# A search among point defects in crystals that contain lithium for a wanted maximum gap near the Fermi level

The task is to find, among 9 point defects in crystals that contain lithium, one whose maximum gap near the Fermi level equals 3.239 eV within 0.070 eV. Calculations with PBEsol in VASP are done one candidate at a time.

For each candidate, the change in volume per atom has already been calculated. We collect these values here.

| candidate | crystal structure | defect | change in volume (%) |
|---|---|---|---|
| LiInO2 | R-3m | N-doped, cell of 28 atoms | 0.585 |
| Li3PO4 | P-43n | Hg-doped, cell of 32 atoms | 6.814 |
| LiNbZnO4 | P4_122 | Ta-doped, cell of 28 atoms | 0.145 |
| LiHf2BiO6 | R3 | Cd-doped, cell of 40 atoms | 0.192 |
| Li5GaTeN2 | P4/mmm | Cl-doped, cell of 36 atoms | -1.439 |
| LiNbO2 | P6_3/mmc | Ca-doped, cell of 32 atoms | 3.659 |
| Li2O | antifluorite | Na-doped, cell of 24 atoms | 5.564 |
| Li2BiAsO6 | R3 | Si-doped, cell of 40 atoms | -0.884 |
| BaSrLi2H6 | P4/mmm | 16.7% O | 1.262 |

We draw on earlier results for point defects in crystals that contain lithium. In these, a larger change in volume per atom usually comes with a larger maximum gap near the Fermi level. The search is guided accordingly.

A first calculation, for Ta-doped LiNbZnO4, gives a maximum gap near the Fermi level of 2.949 eV. The result lies below the target. We therefore turn to a crystal with a larger change in volume per atom: BaSrLi2H6 with 16.7% O, at 1.262 %. Its value is 1.776 eV. The result for BaSrLi2H6 with 16.7% O moved away from the target, against the rule of thumb. The change in volume per atom is not all that counts. The search continues. To bring the value up, the search moves to a larger change in volume per atom. With 3.659 %, Ca-doped LiNbO2 is chosen, and it gives 1.634 eV. Contrary to the guide, Ca-doped LiNbO2 took us further from the target. Evidently the change in volume per atom does not decide everything. We go on. To bring the result up, the search picks a crystal with a larger change in volume per atom: Hg-doped Li3PO4 (6.814 %). It gives 3.238 eV. This is the crystal we were looking for.